Control of uniaxial stress in WMoO5 (I4mm) by strain along [001] under uniaxial stress

Using UPET 0.3.1 at the PET-MAD-S 1.6 level, we search for the strain along [001] under uniaxial stress at which WMoO5 (I4mm) attains a uniaxial stress of 0.220 GPa, to within 0.080 GPa. No settings other than -1, -0.5, +0.5 and +1 % were included in the calculations.

Starting at -0.5 %, we obtain -0.616 GPa. The result to date is too low. It is established that more stretching needs more tensile stress, so the search continues with +0.5 %, for which a value of 0.185 GPa is obtained. The target is reproduced within the tolerance, and the search terminates at this point.